# Which biaxial strain in its plane gives SnSeS (single layer) the band gap we want?

Using HSE06 in VASP 6.6.1, we search for the biaxial strain in its plane at which the band gap of SnSeS (single layer) equals 1.61 eV within 0.01 eV. The structures used here come from an earlier relaxation with PBEsol. The settings you can choose from are -1.6, -0.8, 0, +0.8 and +1.6 %, and nothing in between can be run.

The calculation at 0 % comes out at 1.72 eV. That is too high. One run does not show which way to go, so the second run is at −0.8 %. It gives 1.67 eV. A linear estimate based on the last two runs points to about −1.76 %. We take the nearest available setting, −1.6 %, which gives 1.61 eV. This lies within the tolerance of the target, so no further runs are needed.